We now ask which of 9 crystals that contain germanium has a shear modulus of 9.4 GPa, within 2.0 GPa, calculating the shear modulus for one candidate at a time with SevenNet-l3i5 in SevenNet.

From earlier calculations we already know the formation energy of each candidate, as listed in the following table.

| candidate | formation energy (eV/atom) |
|---|---|
| TiZn2GeO6 (R3) | -1.92 |
| HfSiGeSnO8 (Pmmm) | -2.17 |
| Co2Ni2Si3Ge (Pm) | -0.46 |
| Mn8Ru4SiGe3 (P-43m) | -0.26 |
| Sr4Al3GaGe4 (P-6m2) | -0.49 |
| Ta2NbCo3SiGe2 (Amm2) | -0.48 |
| PtRu3SiGe3 (Pm) | -0.40 |
| GePb2C (R3m) | 0.98 |
| GeSnS2 (R-3m) | -0.30 |

Within crystals that contain germanium, earlier results show that a lower shear modulus is mostly found together with a higher formation energy, and we let this guide the choice.

Beginning with Ta2NbCo3SiGe2, we find a shear modulus of 68.2 GPa.

Since the result is too high, GePb2C comes next. Its formation energy of 0.98 eV/atom is higher. The calculation gives 10.3 GPa.

That falls within the tolerance, so the search ends here with this crystal after two runs.